A step-by-step search among crystals with the zinc-blende structure for a target elastic constant C44

In this example we search among 11 crystals with the zinc-blende structure. The goal is an elastic constant C44 of 475 GPa, within 6 GPa. We run LAK calculations in VASP, one candidate after another.

We already know the mean nearest-neighbour distance for every candidate from earlier calculations. Here they are.

| candidate | mean nearest-neighbour distance (Å) |
|---|---|
| GaN | 1.975 |
| InN | 2.191 |
| SiGe | 2.432 |
| GaAs | 2.493 |
| BP | 1.972 |
| InP | 2.588 |
| CdS | 2.587 |
| GaP | 2.389 |
| HfC | 2.189 |
| BN | 1.571 |
| BAs | 2.091 |

We can use earlier results for crystals with the zinc-blende structure. In these, a larger mean nearest-neighbour distance usually comes with a lower elastic constant C44. So the mean nearest-neighbour distance helps us choose. The first candidate is InN. Its elastic constant C44 comes out as 74 GPa. The value lies below the target. The next candidate should have a smaller mean nearest-neighbour distance. BN has 1.571 Å, and it gives 474 GPa. This crystal is the one we wanted. The search ends after two runs.